**Dependence of the band gap of WMo3S8 (single layer) on the biaxial strain in its plane**

At what biaxial strain in its plane does the band gap of WMo3S8 (single layer) come to 1.773 eV, within 0.030 eV? To find out, calculations were run with LDA in GPAW 26.7.0. Calculations are available only at the settings 0, +0.8, +1.6 and +3.2 %.

The search begins at 0 %, where the result is 1.830 eV. First run: extreme setting, value too high. Only the settings on one side remain, so +0.8 % comes next. Result: 1.761 eV. This meets the target of 1.773 eV within the tolerance, and the search concludes after two runs.